Tuning the mean nearest-neighbour distance of ZrSnS4 (P-4m2) by pressure

Using UPET and PET-OMat-S, a series of runs was performed on ZrSnS4 (P-4m2) to locate the pressure at which its mean nearest-neighbour distance equals 2.5163 Å within 0.0010 Å. Results can be obtained at 0, 1, 2 and 4 GPa, but not at intermediate or further settings.

Starting at 4 GPa, the calculation returns 2.5057 Å.

The result up to this point is too low. Given that pressure usually brings the atoms closer together, the setting 2 GPa is taken next, and it gives 2.5165 Å.

This value meets the target within the tolerance, and the search is therefore complete.

By interpolation between the calculated points, the value 2.5163 Å corresponds to approximately 2.04 GPa.